Using PBE+U in VASP, I calculate the volume per atom of 12 crystals that contain manganese one by one until one comes to 13.82 Å³, within 0.20 Å³. I list the known mean atomic mass for each candidate here.

| candidate | mean atomic mass (u) |
|---|---|
| Mn2Ni3O7 (Cmc2_1) | 33.16 |
| LiMnAlF6 (P321) | 22.54 |
| Na2MnZnF6 (P4/mmm) | 28.03 |
| Mn2FeSO7 (Cm) | 28.16 |
| Cs2Li3MnO4 (Ibam) | 40.56 |
| Li4Mn3O8 (R-3m) | 21.37 |
| Ba2MnSeO6 (R-3m) | 50.46 |
| Li2Ti2MnO7 (P2_1/m) | 23.05 |
| KMnOF3 (Pbam) | 27.84 |
| Ca2Mn2Ni5F18 (P-1) | 30.57 |
| CsMnTlO2 (C2/m) | 84.85 |
| MnCrAgF6 (P321) | 36.53 |

To pick candidates, I rely on what earlier results show for crystals that contain manganese: those with a higher mean atomic mass mostly have a larger volume per atom. My first calculation is for CsMnTlO2, which gives 24.19 Å³. I need a lower value, so I go to a crystal with a lower mean atomic mass. For MnCrAgF6, with 36.53 u, I get 13.69 Å³. So this crystal is the one I wanted, and I stop here.